### Work function across films with (110) faces that contain aluminium: a targeted search

Among 11 films with (110) faces that contain aluminium, one is sought whose work function lies within 0.03 eV of 4.15 eV. Each candidate is calculated in turn with PBEsol in GPAW.

For each candidate, the mean nearest-neighbour distance is already available from previous calculations, as follows.

```
candidate       crystal structure    film  mean nearest-neighbour distance (Å)
YAl(110)                CsCl type  10.1 Å                                3.065
AlCoCu(110)          half-Heusler   5.8 Å                                2.328
Al4Pt(110)                   I4/m  13.1 Å                                2.576
AlIr(110)               CsCl type   6.3 Å                                2.556
CrAlCo2(110)              Heusler   4.0 Å                                2.284
Al2Pt(110)           antifluorite   6.3 Å                                2.509
Al(110)                       fcc  14.2 Å                                2.803
Al4Co3Ru(110)              P4/mmm   6.1 Å                                2.443
AlGaNiRu(110)                P4mm   6.3 Å                                2.493
Al3NiCuPt(110)               P4mm   8.4 Å                                2.508
Ta2AlGa(110)                 Pmmm   4.6 Å                                2.795
```

Within films with (110) faces that contain aluminium, the mean nearest-neighbour distance and the work function have so far tended to move in opposite directions, those with a larger mean nearest-neighbour distance mostly having a smaller work function. This informs the selection. Candidate 1: Ta2AlGa(110). Result: 4.92 eV. Above target. Next: YAl(110), larger mean nearest-neighbour distance (3.065 Å). Result: 3.33 eV. This is too low, so a crystal with a smaller mean nearest-neighbour distance is taken next: Al(110), with 2.803 Å. It gives 4.14 eV. This crystal meets the target of 4.15 eV, which concludes the search after three runs.